The aim is to find the strain along [0001] under uniaxial stress at which the mean nearest-neighbour distance of Hg3Te2Se (P3m1) equals 2.7045 Å to within 0.0007 Å. I use Stillinger-Weber calculations carried out with LAMMPS. The settings available to me were -3.6, -2.4, -1.2 and 0 %, and I have no results in between.

I begin at 0 %, where I find 2.7131 Å. At this point my result was too high. It is known that stretching a crystal usually moves its atoms apart, so the next setting I chose was -1.2 %, and it yielded 2.7087 Å.

From a linear estimate based on the last two runs, I expect the target near -2.3 %. I run the closest available setting, -2.4 %, and obtain 2.7048 Å. This is close enough to 2.7045 Å to meet the tolerance, and I stopped there.